**Al3As2P (I-4m2): adjusting strain along [100] under uniaxial stress to obtain a required band gap**

This brief records a search for the strain along [100] under uniaxial stress that brings the band gap of Al3As2P (I-4m2) to 1.216 eV, to within 0.007 eV, using LDA as implemented in Quantum ESPRESSO 7.5. The admissible settings are limited to 0, +0.75, +1.5 and +2.25 %.

A first calculation is made at +2.25 %, with the result 1.159 eV. An extreme setting was used for the first run, and the resulting value fell short of the target. The remaining settings all lie on one side of it. Of these, +1.5 % came next and gave 1.212 eV. This meets the target within the tolerance. The search concludes after two runs.